The aim here is to find the share of Sb replaced by As at which InSb (zinc blende) has a volume per atom of 33.920 Å³, within 0.300 Å³, using PBEsol calculations in VASP 6.6.1. Only the settings 0, 25, 50, 75 and 100 % are available for runs in this workflow.

The first run, at 25 %, gives 33.032 Å³. The value is below the target. With only one point, the direction is not yet known, so the next run is at 50 %, giving 31.393 Å³. Drawing a straight line through the two most recent points suggests about 11 %. The closest setting that can be used is 0 %, yielding 34.700 Å³. The workflow reports no suitable setting. The target, 33.920 Å³, falls between the results of the adjacent settings 0 % and 25 %, and neither is within the tolerance. 0 % is the closer, giving 34.700 Å³. A linear estimate puts the crossing at about 12 %.

The table below lists every run described above, in the order in which it was carried out.

| share replaced (%) | volume per atom (Å³) |
|---|---|
| 25 | 33.032 |
| 50 | 31.393 |
| 0 | 34.700 |